Using MACE-MPA-0 in MACE, we calculate the maximum zone-centre phonon frequency without LO shift of 10 crystals that contain niobium one at a time until we find one that reaches 554.85 cm⁻¹ within 20.00 cm⁻¹.

The mean atomic mass of each candidate is known beforehand and is listed below.

```
candidate,structure,mean atomic mass (u)
NbGa3,I4/mmm,75.5
NbW6,C2/m,170.8
Ba2ZrNbO6,P4/mmm,55.5
Zr2TaNbN4,P-6m2,64.0
TaNb3CN3,R3m,64.2
Nb2O5,Cmmm,38.0
KNbSe3,R3m,73.8
Hf2Ti2NbN5,Cm,61.6
TaNbP2,Cm,84.0
TiNbPb2O6,P4/mmm,65.1
```

Earlier results for crystals that contain niobium show that those with a higher mean atomic mass mostly have a lower maximum zone-centre phonon frequency without LO shift, and this guides our choice among the candidates. The search opens with NbW6, whose calculated maximum zone-centre phonon frequency without LO shift is 238.70 cm⁻¹. As the last result is too low, we pick NbGa3, whose mean atomic mass of 75.5 u is lower, and find 230.38 cm⁻¹. Contrary to the rule of thumb, NbGa3 took us further from the target, which shows that the mean atomic mass does not decide everything. The search goes on. Since the value is too low, the search turns to a lower mean atomic mass, choosing Nb2O5 (38.0 u). It gives 756.62 cm⁻¹. A linear estimate from the last two results places the target near a mean atomic mass of 52.4 u. Among those left, Ba2ZrNbO6 comes closest with 55.5 u, and the calculation gives 585.62 cm⁻¹. By a linear estimate from the last two results, the target should lie at a mean atomic mass of about 58.6 u. The candidate left that comes nearest is Hf2Ti2NbN5, with 61.6 u, and its result is 553.65 cm⁻¹. Since this is within the tolerance of the target, this crystal is the one we were looking for.